The question is which of 8 crystals that contain silicon has a density of states near the Fermi level of 0.06 states/eV per atom, within 0.01 states/eV per atom. The density of states near the Fermi level is calculated with PBE+D3(BJ) in Quantum ESPRESSO 7.5, one candidate at a time. The crystal structures had been relaxed with PBEsol before these calculations. The mean atomic mass is already known for every candidate, as listed below.

\begin{tabular}{lrr}
\hline
candidate & structure & mean atomic mass (u) \\
\hline
CdCuSi & Fmmm & 68.01 \\
InSi & rock salt & 71.45 \\
Si2GeC & Pm & 35.20 \\
InSi & wurtzite & 71.45 \\
InSi & I-4m2 & 71.45 \\
Si4Ge3C & Amm2 & 42.78 \\
LaSi2Ge2 & P-3m1 & 68.07 \\
CdAuSi & Fmmm & 112.49 \\
\hline
\end{tabular}

Among crystals that contain silicon, a higher mean atomic mass mostly goes with a higher density of states near the Fermi level, at least in earlier results. That is a useful guide here.

For InSi (wurtzite), the first candidate, the calculation gives 0.45 states/eV per atom. Too high. Moving to a lower mean atomic mass, the next candidate is Si2GeC at 35.20 u, giving 0.07 states/eV per atom. It falls within the tolerance, so the crystal has been found.